# Which of the crystals that contain mercury reaches the wanted Young's modulus

Among 16 crystals that contain mercury, the one with a Young's modulus of 38.88 GPa, within 2.00 GPa, was sought by calculating one candidate after another with PBEsol in VASP 6.6.1. Known from earlier work, the volume per atom of each candidate appears in the table below.

```
candidate             volume per atom (Å³)
BeCd2HgSe4 (Pmm2)                   25.066
NaHgSb (P6_3/mmc)                   28.591
Mg5HgO6 (P-6m2)                     12.383
GaAgHg2SeS3 (Cm)                    23.955
GaHgSbSe (R3m)                      28.677
Mg3HgSe2S2 (Pmm2)                   24.964
Al2HgTe4 (I-4)                      31.677
ZnHgTeS (P3m1)                      26.635
Zn3HgS4 (P3m1)                      20.674
Hg4SeS3 (P-43m)                     26.367
Hg4TeS3 (P-43m)                     27.664
ZnCdHgSe3 (P3m1)                    26.478
LiHgP (half-Heusler)                18.569
Mg3Hg2Te5 (I-4m2)                   33.885
ZnCd2HgTe4 (P-4m2)                  32.677
ZnHgSe2 (R3m)                       25.570
```

The choice of candidates was guided by a trend seen earlier for crystals that contain mercury: where the volume per atom is larger, the Young's modulus is mostly lower. Starting with GaAgHg2SeS3, the calculation yields 48.27 GPa. To bring the value down, the search moves to a larger volume per atom and takes Hg4TeS3 (27.664 Å³), which gives 38.15 GPa. With a result of 38.15 GPa, Hg4TeS3 meets the target of 38.88 GPa, and the search ends after two runs.